Finding the biaxial strain in the (001) plane that gives Ta2NbN3 (Cm) a chosen volume per atom

This section records a search for the biaxial strain in the (001) plane at which the volume per atom of Ta2NbN3 (Cm) equals 11.3 Å³ to within 0.1 Å³. All runs used PBE in SIESTA 5.4.2. Only the settings -2, -1, 0, +1 and +2 % are open to calculation here.

My first run was at 0 %, and the result is 11.0 Å³. The current value is too low. From physics, stretching a crystal usually gives it more volume. The next setting is therefore +1 %, and there the value is 11.1 Å³.

A straight line through the two latest runs points to about +3.0 %. The nearest available setting is +2 %, where I obtained 11.3 Å³. With this result the search is finished, after three runs in total.

All runs are collected in the following table in the order in which they were carried out.

| strain (%) | volume per atom (Å³) |
|---|---|
| 0 | 11.0 |
| 1 | 11.1 |
| 2 | 11.3 |